I looked for a crystal among 11 films with (110) faces whose surface energy is 1.72 J/m², allowing 0.06 J/m² either way, using PET-OMAD-S in UPET 0.3.1 on one candidate at a time. Earlier calculations give the following mean nearest-neighbour distance for the candidates:

| candidate | crystal structure | film | mean nearest-neighbour distance (Å) |
|---|---|---|---|
| Pb3SeS2(110) | I4/mmm | 12.2 Å | 2.773 |
| BSb(110) | zinc blende | 9.2 Å | 2.222 |
| Li3ICl2(110) | I4/mmm | 5.5 Å | 2.494 |
| Na2BrCl(110) | P4/mmm | 11.5 Å | 2.834 |
| PbS(110) | rock salt | 12.5 Å | 2.762 |
| TaBO4(110) | I4_1/amd | 8.8 Å | 1.571 |
| MgAlAg2(110) | Heusler | 4.6 Å | 2.728 |
| WMoSi4(110) | Cmme | 7.9 Å | 2.448 |
| TaAs2(110) | C2/m | 12.5 Å | 2.590 |
| IrSn2(110) | fluorite | 4.5 Å | 2.651 |
| LiGe(110) | I4_1/a | 10.5 Å | 2.604 |

In earlier results for films with (110) faces, the mean nearest-neighbour distance and the surface energy mostly move in opposite directions, with a larger mean nearest-neighbour distance usually meaning a lower surface energy. This guides my choice. For IrSn2(110), the first candidate, I get 0.99 J/m². The value falls short, so the next candidate is BSb(110), with the smaller mean nearest-neighbour distance of 2.222 Å. I get 1.30 J/m². Going by a straight line through the last two results, the target lies near a mean nearest-neighbour distance of 1.641 Å. The closest remaining candidate is TaBO4(110), at 1.571 Å, which gives 1.70 J/m². So this is the one, found after three runs.